### Tuning the volume per atom of SrRuO3 (cubic perovskite) by pressure

Looking for the pressure that gives SrRuO3 (cubic perovskite) a volume per atom of 12.112 Å³ (within 0.030 Å³). Using MACE-MPA-0 in MACE. Settings are limited to 0, 2.5, 5, 7.5 and 10 GPa. Other values cannot be run.

Started at 0 GPa. Result: 12.620 Å³. So far the value is too high. We know that pressure lowers the volume per atom. That points to 2.5 GPa, which gives 12.442 Å³.

By a straight line through the last two points, the target lies at about 7.1 GPa. The run at 7.5 GPa, the closest setting available, gives 12.125 Å³. Close enough to 12.112 Å³. Search done after three runs.